### Screening crystals of space group P4/mmm that contain germanium for a chosen value of the volume per atom

Among 13 crystals of space group P4/mmm that contain germanium, we look for one with a volume per atom of 27.89 Å³, within 1.00 Å³. Each candidate is calculated in turn, using PBE in VASP.

The table below gives the known mean atomic mass of each candidate.

| candidate | mean atomic mass (u) |
|---|---|
| Ru6SiGe | 88.4 |
| Er4Mn3Ga8Ge8 | 85.8 |
| GePbB12 | 29.3 |
| WSiGe | 94.9 |
| Hf3GeO8 | 61.3 |
| WGeO4 | 53.4 |
| BaIn4Ge3 | 101.8 |
| Cs2GePbI6 | 130.7 |
| CsGeIBr2 | 98.4 |
| Mn2AuGe | 94.9 |
| NiRuGe2 | 76.3 |
| ZrGeO4 | 38.0 |
| BaGe2PbO6 | 58.6 |

The choice is guided by what earlier results show for crystals of space group P4/mmm that contain germanium, namely that a higher mean atomic mass mostly comes with a larger volume per atom.

Our first choice is Mn2AuGe. Its volume per atom is 15.67 Å³. That is too low, so next we take a crystal with a higher mean atomic mass: BaIn4Ge3, whose mean atomic mass is 101.8 u. It gives 27.85 Å³. So this crystal is the answer, matching 27.89 Å³ closely enough.